### Finding a target formation energy among crystals of space group C2/c

Calculations with PBEsol in VASP 6.6.1, one candidate at a time, should find which of 14 crystals of space group C2/c has a formation energy of -0.92 eV/atom within 0.10 eV/atom. Earlier calculations provide the following values of the mean nearest-neighbour distance for the candidates.

```
candidate  mean nearest-neighbour distance (Å)
MnCrCdO4                                1.9624
In2Co                                   2.6455
KVSe2                                   2.6143
Al5Cu6                                  2.4442
VWN2                                    2.1014
LiNbO3                                  1.9413
GaCuW2O8                                1.8868
AlIn2N3                                 2.1403
LaScO3                                  2.1343
NaVO3                                   1.8154
LiMgBO3                                 1.6056
SiGe                                    2.3763
Co2Pd                                   2.4870
HfSiGe                                  2.6595
```

Earlier results for crystals of space group C2/c show that those with a larger mean nearest-neighbour distance mostly have a higher formation energy, and this guides the choice of the next candidate.

A first calculation for LaScO3 yields -3.63 eV/atom. This is too low, so the next candidate has a larger mean nearest-neighbour distance: HfSiGe, with 2.6595 Å. It gives -0.57 eV/atom. The last two points, on a straight line, place the target near a mean nearest-neighbour distance of 2.5994 Å. We choose KVSe2, whose mean nearest-neighbour distance of 2.6143 Å comes closest, and obtain -0.87 eV/atom. This value meets the target of -0.92 eV/atom, so the search has found its crystal.